# Tuning the density of GeBi2Sb2Te7 (P-3m1) through the biaxial strain in the (0001) plane

For GeBi2Sb2Te7 (P-3m1), I determine with rev-vdW-DF2 calculations in Quantum ESPRESSO the biaxial strain in the (0001) plane at which the density comes to 6.855 g/cm³ within 0.005 g/cm³. Calculations were feasible at 0, +0.5, +1 and +1.5 % and at no other setting.

The initial run at +1 % gives a value of 6.888 g/cm³. At this point my result was too high. It is known that stretching a crystal usually lowers its density, so the next setting I chose was +1.5 %, and it yielded 6.855 g/cm³. I reach the target at +1.5 % with 6.855 g/cm³, after two runs in total.